I ran SevenNet-l3i5 in SevenNet to find the strain along [100] under uniaxial stress at which ScNbO4 (Cmmm) reaches a density of 4.59 g/cm³. The tolerance was 0.01 g/cm³. The runs are limited to -1.6, -0.8, 0, +0.8 and +1.6 %.

Starting at 0 %, I got 4.54 g/cm³. The current value is too low. The relevant fact here is that stretching a crystal usually lowers its density. Following it, the next setting is -1.6 %. That run gives 4.59 g/cm³. This one is within the tolerance. The search is finished.